To find the biaxial strain in the (10-10) plane that brings the volume per atom of LiNbO2 (P6_3/mmc) to 9.791 Å³, within a tolerance of 0.030 Å³, a sequence of PET-OMat-S+D3(BJ) calculations was run with UPET. Only the settings -2, -1, 0, +1 and +2 % are accessible to the calculations, which restricts the comparison to these points.

The first run, at 0 %, gives 9.509 Å³.

The result so far was too low, and since stretching a crystal usually gives it more volume, the next run used +1 %, which gave 9.658 Å³.

Linear estimation from the two most recent results places the target near +1.9 %. The closest setting on offer is +2 %, where the result is 9.808 Å³.

This lies within the tolerance, and the search ended there.